The question is at which biaxial strain in the (0001) plane the volume per atom of FePd (NiAs type) reaches 13.07 Å³, within 0.03 Å³. I approached it with PBEsol calculations in VASP. No settings other than -2, -1, 0, +1 and +2 % can be used for the runs.

At 0 %, the calculation gives 13.24 Å³. At this point the result is too high. It is known that stretching a crystal usually gives it more volume, so the search moves to -2 %. This gives 12.90 Å³. A straight line through the last two runs reaches the target at about -1.0 %. The nearest available setting is -1 %, which gave 13.07 Å³. That is close enough to the target of 13.07 Å³, and the search concludes after three runs.